## Ionisation energy of BeO (P4_2/mnm) as a function of thickness of a film with (001) faces

The task: find the thickness of a film with (001) faces at which the ionisation energy of BeO (P4_2/mnm) comes to 6.20 eV, within 0.02 eV. The runs use RPBE+D3 in GPAW. All structures come from an earlier relaxation with PBEsol. The choice of settings is fixed. Calculations can be done at 4, 6.7, 9.4 and 12.1 Å, and at no other values.

At 12.1 Å, the first run gives 6.56 eV.

At the end of the range, the first run gave a value that is too high. That leaves settings on one side only. Next is 9.4 Å, which gives 6.53 eV.

Still short of the target. Going further, to 6.7 Å, gives 6.46 eV.

Closer, but not there. A run further on, at 4 Å, gives 6.21 eV.

Target reached: 4 Å gives 6.21 eV. The search needed four runs.